## Matching a chosen minimum direct gap within a set of crystals that contain germanium

We want to find, among 11 crystals that contain germanium, one with a minimum direct gap of 6.0 eV give or take 0.2 eV. Each candidate is calculated in turn using GPAW with HSE06@PBE. The structures used here were relaxed beforehand with r2SCAN.

For every candidate the mean atomic mass is known in advance, as shown here.

| candidate | mean atomic mass (u) |
|---|---|
| Si10GeSn (Cm) | 39.3 |
| Ge5Te4S (Cm) | 90.6 |
| Si5Ge7N16 (P1) | 31.2 |
| K2GeSnBr6 (Pm) | 74.9 |
| SiGeO4 (P-3m1) | 27.5 |
| Si2GePbO8 (C2) | 38.7 |
| ZrGe2S2O4 (P1) | 40.5 |
| Si5GeN8 (Cc) | 23.2 |
| SiGe3 (P-4m2) | 61.5 |
| SiGeSnSe6 (Cc) | 77.0 |
| HfSi2GeO8 (Pmmm) | 36.3 |

The search draws on a trend seen in earlier results for crystals that contain germanium: a higher mean atomic mass mostly comes with a smaller minimum direct gap.

First up is K2GeSnBr6. The calculation gives a minimum direct gap of 3.5 eV. Since we fell short, the next choice is ZrGe2S2O4, with a lower mean atomic mass of 40.5 u. Its result is 3.8 eV. The result is below the target. Next is Si5GeN8, whose mean atomic mass is lower at 23.2 u, and it comes out at 5.9 eV. This crystal meets the target within the tolerance. The search took three runs in total.